We search for the pressure that brings the mean nearest-neighbour distance of NaN3 (R-3m) to 1.465 Å. The tolerance is 0.003 Å. All runs use PET-OMAD-S in UPET. Calculations can be done for 0, 2.5, 5, 7.5 and 10 GPa and for no other setting.

The search begins with a run at 0 GPa, which gives 1.511 Å.

So far the result is too high. Since pressure usually brings the atoms closer together, the next run uses 2.5 GPa. The result is 1.490 Å.

The last two runs, joined by a straight line, hit the target near 5.5 GPa. The closest available setting is 5 GPa, which gives 1.476 Å.

A straight line through the two latest points suggests 7.0 GPa. Running at 7.5 GPa, as close as the settings allow, gives 1.464 Å.

This result meets the target. The search stops after four runs.